**Finding the pressure that gives K2TeBrF6 (Fm-3m) a chosen change in volume per atom**

The aim is to find the pressure for which K2TeBrF6 (Fm-3m) has a change in volume per atom of -5.365 %, with a tolerance of 0.500 %. Each run is a calculation with r2SCAN in GPAW 26.7.0. Results can be looked up for the settings 1, 2, 3 and 4 GPa, but not for any intermediate setting.

We start at 3 GPa, which gives -12.641 %. This value is too low. With only one run we cannot tell in which direction to move, so we try 2 GPa next and get -9.553 %.

A linear estimate from the last two runs puts the target near 0.6 GPa. We use the closest available setting, 1 GPa, and get -5.577 %. The result lies within the tolerance, and no further runs are needed.